I tried to determine the pressure at which Bi (R-3m) reaches a change in volume per atom of -12.54 %, allowing a deviation of 0.40 %. All runs were done with PW91 in SIESTA 5.4.2. I could only run the calculations at 1.5, 3, 4.5 and 6 GPa.

I began with a run at 3 GPa, which gave -7.63 %. With the value too high and only one point so far, I needed a second run to see the trend. At 1.5 GPa I got -4.48 %.

The straight line through the two most recent points meets the target at about 5.3 GPa, so I chose 6 GPa as the nearest possible setting. This gave -12.44 %. Since this lies within the tolerance, I took it as the final result and stopped.